The in-plane stress of WMoSb2P2 (Cm) should reach 6.152 GPa, within 0.700 GPa. The biaxial strain in the (001) plane needed for this is found by r2SCAN calculations in VASP. Calculations are available only at -2.4, -1.2, +1.2 and +2.4 %.

The run at -2.4 % comes first and gives -7.419 GPa. As the value is too low and more stretching needs more tensile stress, the next run uses +1.2 %. The result is 3.341 GPa. A straight line through the last two runs reaches the target at about +2.1 %. The nearest available setting, +2.4 %, gives 6.362 GPa. With the target of 6.152 GPa met within tolerance, no further run is needed. The search took three runs.

The runs, listed in the order in which they were made:

```
strain (%)  in-plane stress (GPa)
-2.4                       -7.419
1.2                         3.341
2.4                         6.362
```